The volume per atom of Ba3ZrTi2O9 (P4mm) should come to 13.176 Å³, within 0.060 Å³. The pressure that achieves this is sought with MACE-MPA-0 in MACE. Runs are possible only at 0, 5, 10 and 15 GPa.

The first run, at 15 GPa, gives 12.864 Å³.

Current value: too low. It is known that pressure lowers the volume per atom. Accordingly, 10 GPa comes next and gives 13.168 Å³. Here the search ends, since the result is within the tolerance.